I now ask what biaxial strain in the (110) plane brings the band gap of SrF2 (fluorite) to 10.13 eV, allowing a tolerance of 0.01 eV. To find out, I carried out a series of G0W0@PBE calculations in VASP. The crystal structures used here had previously been relaxed with PBEsol. Calculations are available only at the following settings: -0.5, 0, +0.5 and +1 %.

At 0 %, the starting point, the result is 10.20 eV. Being above the target, this result calls for a second run to establish the direction. At +0.5 % I obtain 10.16 eV. The straight line through the previous two results meets the target near +0.88 %. I chose +1 % as the closest setting and obtained 10.12 eV. With this result inside the tolerance, no further runs are needed. The search took three runs.